### Identification of a crystal with a specified minimum direct gap among crystals that contain bismuth

Among 13 crystals that contain bismuth, a crystal with a minimum direct gap of 0.951 eV (tolerance 0.100 eV) was sought. Each candidate was calculated in turn with r2SCAN in VASP. All calculations used structures previously relaxed at the PBE level.

The table below gives the known mean atomic mass for every candidate.

```
candidate         mean atomic mass (u)
BiSbSe3 (Pnma)                     114
TiZnBi2O6 (P4mm)                    63
TiZnBi2O6 (Amm2)                    63
Ge2Bi2Te5 (Cm)                     133
KTi2BiO6 (Pmm2)                     44
NbBiO5 (Cc)                         55
YBiTeO2 (I4mm)                      91
ScAlBi2O6 (Imm2)                    59
TiBi2S6 (Fdd2)                      73
Sr2BiAsO6 (I4/m)                    56
TaBiSe4 (C2/c)                     118
MgBiSbSe4 (C2/m)                    96
Na3Li3Bi2 (P3m1)                    63
```

Among crystals that contain bismuth, earlier data showed mean atomic mass and minimum direct gap mostly moving in opposite directions: a higher mean atomic mass usually meant a smaller minimum direct gap. Candidates were picked accordingly. The initial candidate, Na3Li3Bi2, yielded a minimum direct gap of 0.617 eV. Too low. The next candidate, NbBiO5, had a lower mean atomic mass (55 u) and gave 0.975 eV. This crystal satisfied the criterion, and the search was closed.